## Screening crystals of space group Fm-3m by formation energy

Task: among 10 crystals of space group Fm-3m, find one with a formation energy of -2.0602 eV/atom to within 0.0900 eV/atom. Candidates are calculated one after another with rev-vdW-DF2 in VASP.

Earlier calculations give the mean nearest-neighbour distance for all candidates, collected in this table.

```json
[
  {"candidate": "TiZn3", "mean nearest-neighbour distance (Å)": 2.6661},
  {"candidate": "CuPt7", "mean nearest-neighbour distance (Å)": 2.7673},
  {"candidate": "Sc6Ga2O", "mean nearest-neighbour distance (Å)": 2.3713},
  {"candidate": "Ba2CaOsO6", "mean nearest-neighbour distance (Å)": 2.1732},
  {"candidate": "CuAu7", "mean nearest-neighbour distance (Å)": 2.8820},
  {"candidate": "Ba2ZnOsO6", "mean nearest-neighbour distance (Å)": 2.1484},
  {"candidate": "Ba2CdOsO6", "mean nearest-neighbour distance (Å)": 2.1715},
  {"candidate": "CuAg7", "mean nearest-neighbour distance (Å)": 2.8624},
  {"candidate": "Sc6In2O", "mean nearest-neighbour distance (Å)": 2.4195},
  {"candidate": "Sc6Al2O", "mean nearest-neighbour distance (Å)": 2.3885}
]
```

The choice is guided by earlier results for crystals of space group Fm-3m, where a larger mean nearest-neighbour distance mostly came with a higher formation energy.

Sc6In2O goes first and gives -1.0087 eV/atom.

Too high, so we chose Ba2ZnOsO6, with a smaller mean nearest-neighbour distance of 2.1484 Å. It gives -2.1264 eV/atom.

This is the crystal we were looking for, found after two runs.